Effective hole mass of Al2GaInO6 (Cm) as a function of biaxial strain in the (010) plane

Using PBEsol in VASP 6.6.1, runs at several settings of the biaxial strain in the (010) plane are made until the effective hole mass of Al2GaInO6 (Cm) lies within 0.050 mₑ of 3.370 mₑ. Calculations are available only at 0, +1.5, +3 and +4.5 %.

The first run, at 0 %, gives 3.175 mₑ. Settings on only one side remain after the first run, at an extreme setting, returned a value that is too low. Running +3 % next gives 3.849 mₑ. From a linear estimate through the last two points, the target lies at about +0.9 %. The run at the nearest available setting, +1.5 %, gives 3.402 mₑ. At +1.5 %, with 3.402 mₑ, the result lies within the tolerance, and the search ends after three runs.